# NbCrGe (P-62m): finding the right strain along [0001] under uniaxial stress for a target mean nearest-neighbour distance

Looking for the strain along [0001] under uniaxial stress that puts the mean nearest-neighbour distance of NbCrGe (P-62m) at 2.5274 Å to within 0.0006 Å, using PET-MAD-S 1.6 calculations in UPET. The available settings are limited to 0, +1.5, +3 and +4.5 %, and the answer must be sought among these.

First run at 0 %: 2.5193 Å. The value so far is too low. Since stretching a crystal usually moves its atoms apart, the next run uses +1.5 %, which gives 2.5231 Å. A straight line through the last two runs hits the target at about +3.2 %. The nearest available setting is +3 %, which gives 2.5271 Å. That is within the tolerance, so the search stops here after three runs.